A screen of crystals of space group P3m1 by Fermi velocity

Which of 9 crystals of space group P3m1 has a Fermi velocity of 8.277 ×10⁵ m/s, within 0.200 ×10⁵ m/s? The Fermi velocity is calculated for one candidate at a time. The calculations use PBE in GPAW 26.7.0.

The table below shows the mean nearest-neighbour distance for each candidate. These values come from earlier calculations.

| candidate | mean nearest-neighbour distance (Å) |
|---|---|
| Al2NiCu | 2.493 |
| InAuPdSb | 2.790 |
| TiGeSnC | 2.205 |
| CoCuAgIr | 2.594 |
| CoPdPt | 2.624 |
| TaNbSi | 2.558 |
| AlPtIr | 2.552 |
| TiNbN2 | 1.977 |
| Cd2TeO | 2.378 |

The choice is guided by earlier results. In crystals of space group P3m1, the mean nearest-neighbour distance and the Fermi velocity mostly rise together. A larger mean nearest-neighbour distance points to a higher Fermi velocity.

1. Start with TaNbSi. The calculation gives 5.042 ×10⁵ m/s.
2. This lies below the target. A larger mean nearest-neighbour distance should help. InAuPdSb is taken next, with a mean nearest-neighbour distance of 2.790 Å. The result is 8.251 ×10⁵ m/s.

This is the crystal we were looking for.